This entry seeks a crystal with a longitudinal speed of sound of 8.0 km/s, within 0.1 km/s, among 11 crystals that contain phosphorus. Each candidate is calculated in turn with PBE+D3(BJ), using SIESTA.

The following table gives, for each candidate, the volume per atom as found in earlier calculations.

| candidate | volume per atom (Å³) |
|---|---|
| Mg2PCl (R3m) | 24.960 |
| InBAsP (R3m) | 19.596 |
| Ga2AsP (P-4m2) | 21.866 |
| Ga4As3P (P-43m) | 22.591 |
| GaP (zinc blende) | 20.540 |
| Al2AsP (R3m) | 21.780 |
| InBSbP (R3m) | 21.965 |
| AlP (zinc blende) | 20.498 |
| K4AgAuP2 (C2/m) | 26.699 |
| Ga4SbAsP2 (P-42m) | 23.360 |
| Ga4AsP3 (P-43m) | 21.199 |

Earlier results for crystals that contain phosphorus show that those with a larger volume per atom mostly have a lower longitudinal speed of sound. This guides the choice of candidate.

The search begins with Ga2AsP, which gives 5.4 km/s. With the result below the target, AlP follows, having a volume per atom of 20.498 Å³, which is smaller. Its result is 8.0 km/s. This crystal meets the target within the tolerance and is the one sought, found after two runs.